We want to find, among 11 crystals that contain potassium, one with a mean nearest-neighbour distance of 3.5067 Å, give or take 0.0700 Å. Candidates are calculated one after another with PBE+D3(BJ) in GPAW 26.7.0. For every candidate, the mean atomic mass is known in advance and is listed below.

```
candidate      structure  mean atomic mass (u)
K3Sb            P6_3/mmc                 59.76
K5CuSb2             R-3m                 62.82
KClO4              F-43m                 23.09
K2Sn2O3             R-3m                 51.94
KGaSeS              P3m1                 54.96
K2Pb3C3O9F2     P6_3/mmc                 48.31
K4Ga4Se7S           P3m1                 63.76
KBi2         cubic Laves                152.35
KBr            rock salt                 59.50
KF             rock salt                 29.05
K2Na3CuSb2           R3m                 56.78
```

For crystals that contain potassium, previous results suggest that the mean nearest-neighbour distance is usually larger when the mean atomic mass is higher. This steers the search.

A first calculation, for KGaSeS, yields a mean nearest-neighbour distance of 2.7203 Å.

This is below the target, so we move to a crystal with a higher mean atomic mass, namely K4Ga4Se7S (63.76 u), which gives 2.7705 Å.

Too low, then, so we look for a higher mean atomic mass and pick KBi2 (152.35 u). The result is 3.5351 Å.

This crystal is the one sought, which ends the search after three runs.